Determination of the strain along [1-100] under uniaxial stress that yields a target volume per atom in WMo3Te6Se2 (P3m1)

Using VASP at the rev-vdW-DF2 level, we search for the strain along [1-100] under uniaxial stress at which the volume per atom of WMo3Te6Se2 (P3m1) equals 23.668 Å³ within 0.040 Å³. In the present work, only the settings -3, -1.5, 0, +1.5 and +3 % were accessible to calculation.

An initial calculation at 0 % yields 24.072 Å³.

The value obtained so far is too high. Since stretching a crystal usually gives it more volume, the next run used -3 %, which gave 23.652 Å³. This value lies within the tolerance, and the search therefore ends after two runs.